# Searching crystals that contain gallium for a target mean nearest-neighbour distance

Which of these 12 crystals that contain gallium has a mean nearest-neighbour distance of 2.54 Å, within 0.03 Å? We find out by running PBEsol in the unnamed plane-wave code on one candidate at a time.

We already know the mean atomic mass of every candidate, so we list it here:

```
candidate          mean atomic mass (u)
Ba3Ga2O6 (I4/mmm)                    59
LiGaS2 (I-42d)                       35
AgGaS2 (I-42d)                       60
Al2GaInS6 (Cm)                       43
CaGaO (P4/nmm)                       42
Sc4GaPt3 (R-3m)                     104
ScAl3Ga2N6 (C2/m)                    29
Ga2Cu3 (R-3m)                        66
Al3GaPt2 (Pn-3m)                     90
AlGa3Sb4 (P3m1)                      90
GaP (rock salt)                      50
Mg14GaW (Amm2)                       37
```

For crystals that contain gallium, earlier results tell us something useful: when the mean atomic mass is higher, the mean nearest-neighbour distance is mostly larger too. So we let the mean atomic mass steer the search.

We try Ga2Cu3 first and find 2.45 Å. The result is below the target, so we go for a higher mean atomic mass. With Al3GaPt2, at 90 u, we get 2.55 Å. Here we find it: this is the crystal we are after.